**Finding a crystal with a given minimum direct gap among crystals that contain carbon**

Here the task was to find, among 13 crystals that contain carbon, a crystal with a minimum direct gap of 3.7 eV (tolerance 0.2 eV). We worked through them one by one with HSE06@PBE calculations in GPAW. We did not relax the structures in these runs. That had been done beforehand with PBEsol. The mean atomic mass of every candidate was already known and was listed as follows.

```
candidate	structure	mean atomic mass (u)
Na2SiSnCO7	P2_1/m	26.4
BaCO3	Pnma	39.5
Si2PbC3	P6_3mc	49.9
Rb4PdPtC4	P-3m1	69.1
GeC3O8	C2	19.7
Si2SnC3	I-4m2	35.2
CaCO3	Pnma	20.0
InBiC3N6	R3c	40.4
Rb4PdPtC4	C2/m	69.1
Na3AlSeC	Ima2	31.2
BaP2C	R-3m	52.8
KTeCN	Pbcm	48.2
CaCO3	R-3c	20.0
```

The choice was guided by earlier results for crystals that contain carbon, where those with a higher mean atomic mass mostly had a smaller minimum direct gap.

We started with GeC3O8, which gave 6.0 eV. The value was too high. Next came BaCO3, a crystal with a higher mean atomic mass (39.5 u), and it gave 6.4 eV. The result for BaCO3 moved away from the target, against the rule of thumb, so mean atomic mass was not all that mattered. We went on with the search. Since the result was above the target, we moved to a higher mean atomic mass and took Rb4PdPtC4 (P-3m1) (69.1 u), which gave 2.3 eV. It was too low, so we went for a crystal with a lower mean atomic mass. That was BaP2C, at 52.8 u, and it came out at 1.3 eV. BaP2C broke the rule of thumb and moved away from the target, so more than mean atomic mass was at play. The search went on. To bring the value up, the next pick had a lower mean atomic mass. It was InBiC3N6, whose mean atomic mass was 40.4 u, and the result was 3.6 eV. That matched the target of 3.7 eV, and the search ended after five runs.